This memo records a search among 12 crystals that contain iodine for a volume per atom of 44.5 Å³ within 0.9 Å³, calculating one candidate at a time with LDA in CP2K. Known mean atomic mass for all candidates:

| candidate | mean atomic mass (u) |
|---|---|
| ZrI5 (Cmcm) | 121 |
| Bi4PIO4 (C2/m) | 106 |
| LaYI6 (R3) | 124 |
| AgBiPI (R3m) | 119 |
| ScGeSe2I (I-4m2) | 80 |
| BiI (P6_3/mmc) | 168 |
| AsI3 (P-31m) | 114 |
| Cd2PI (R3m) | 96 |
| PTeI (P3m1) | 95 |
| LaI3 (R-3) | 130 |
| Cr4S3I4O (Pmm2) | 69 |
| Mg4I5Br3 (Cm) | 81 |

Within crystals that contain iodine, earlier results link a higher mean atomic mass to a larger volume per atom in most cases. The selection relies on this.

1. ScGeSe2I is calculated first. Its volume per atom is 28.8 Å³.
2. The result is below the target, so the next candidate has a higher mean atomic mass: LaI3, at 130 u. It gives 44.7 Å³.

This crystal meets the target of 44.5 Å³ within tolerance. The search ends after two runs.